Our search covers 12 crystals of two elements. The target is a longitudinal speed of sound of 4.8 km/s with a tolerance of 0.1 km/s. Each step is one calculation with CHGNet 0.3.0 in the chgnet package.

We start from what is known. The following table lists the mean atomic mass of each candidate.

```
candidate,mean atomic mass (u)
AlAs (zinc blende),51.0
Ni3Sb (Cu3Au type),74.5
Gd2O3 (P-3m1),72.5
YAs (rock salt),81.9
GaP (R-3m),50.3
CdS (zinc blende),72.2
Au3Pd (Cu3Au type),174.3
NbIr3 (Cu3Au type),167.4
Na3P (P6_3/mmc),25.0
AlIr (CsCl type),109.6
CO2 (P4_12_12),14.7
GdIn3 (Cu3Au type),125.4
```

Among crystals of two elements, a higher mean atomic mass has mostly gone with a lower longitudinal speed of sound in earlier results. This helps us decide which candidate to try. First in line is CO2. The calculated longitudinal speed of sound is 8.6 km/s. Too high. To bring the value down, we move to a higher mean atomic mass. The next candidate is GdIn3 with 125.4 u, and it gives 2.9 km/s. A linear estimate from the last two results points to a mean atomic mass of about 88.5 u. Among the remaining crystals, YAs is closest at 81.9 u, and it yields 3.9 km/s. From the last two points, a straight line gives a mean atomic mass of about 42.8 u for the target. We pick GaP, whose mean atomic mass of 50.3 u is nearest, and obtain 4.5 km/s. A straight line through the last two results puts the target at a mean atomic mass of about 34.5 u. Of the crystals left, Na3P comes nearest, with 25.0 u. It gives 4.8 km/s. That value is near enough to the target, and we stop here with this crystal.